Calculations with r2SCAN in VASP 6.6.1 are performed on one candidate at a time to find which of 15 point defects in crystals that contain selenium has a maximum gap near the Fermi level of 0.47 eV, within 0.05 eV. Earlier calculations provide the distance to the site's neighbours for each candidate, as summarized below.

```
candidate,crystal structure,defect,mean distance to neighbours (Å)
GaCdSbSe,R3m,25% Ag,2.654
Ge4Te3Se,Pm,"Sb-doped, cell of 32 atoms",2.754
ZnCd3Se4,P-43m,"V-doped, cell of 32 atoms",2.516
ZnCd2SeS2,Imm2,"Al-doped, cell of 30 atoms",2.348
Ga2CdSe4,I-4,"Ge-doped, cell of 35 atoms",2.546
ScInSe3,P6_3/mmc,16.7% Cl,2.484
Li2Cu2TeSe,P4mm,"Bi-doped, cell of 24 atoms",2.789
Ge2TeSe,P3m1,"Bi-doped, cell of 36 atoms",3.088
Be2GaCuSe4,I-42m,"Co-doped, cell of 32 atoms",2.381
Mg4Te3Se,P-4m2,"P-doped, cell of 32 atoms",2.577
Bi2SeO2,I4/mmm,"Y-doped, cell of 25 atoms",2.288
Cd3TeSe2,P3m1,12.5% P,2.503
Sb4Te3Se3,–,"Pb-doped, sheet, cell of 20 atoms",3.063
SnPbTeSe,R3m,25% Cl,3.153
Cu2ZnSnSe4,I-4,"Lu-doped, cell of 32 atoms",2.662
```

Earlier results for point defects in crystals that contain selenium show that those with a larger distance to the site's neighbours mostly have a smaller maximum gap near the Fermi level. This trend was used to guide the choice of candidates.

Calculation of Bi-doped Li2Cu2TeSe as the first candidate yields 0.60 eV. To lower the result, a crystal with a larger distance to the site's neighbours is selected: Pb-doped Sb4Te3Se3 (3.063 Å). Its calculation yields 0.66 eV. Contrary to expectation, the calculation of Pb-doped Sb4Te3Se3 moves the result away from the target. The distance to the site's neighbours is thus not all that counts, and the search is continued. To lower the result, a crystal with a larger distance to the site's neighbours is selected: SnPbTeSe with 25% Cl (3.153 Å). Its calculation yields 0.49 eV. This crystal meets the target within the tolerance and is thus the one being looked for.